Using GPAW at the TASK level, we search for the biaxial strain in the (110) plane at which AgCl (rock salt) attains a minimum direct gap of 4.519 eV, to within 0.005 eV. The geometries used here were obtained from earlier relaxations with PBE. The search is restricted to the discrete settings -3, -1.5, 0, +1.5 and +3 %.

An initial run at 0 % yields 4.504 eV. With the result too low and only one point available, the trend cannot be inferred, so we also calculate at +3 %, obtaining 4.402 eV. Since the last step led away from the target, the search moves to the other side, at -1.5 %, where the value is 4.506 eV. Moving further in the same direction, to -3 %, is required, as the last step did not go far enough. The result is 4.519 eV. The target is reproduced within the tolerance, and the search terminates at this point.

All calculations are summarised in the following table, in chronological order.

```json
[
  {"strain (%)": 0, "minimum direct gap (eV)": 4.504},
  {"strain (%)": 3, "minimum direct gap (eV)": 4.402},
  {"strain (%)": -1.5, "minimum direct gap (eV)": 4.506},
  {"strain (%)": -3, "minimum direct gap (eV)": 4.519}
]
```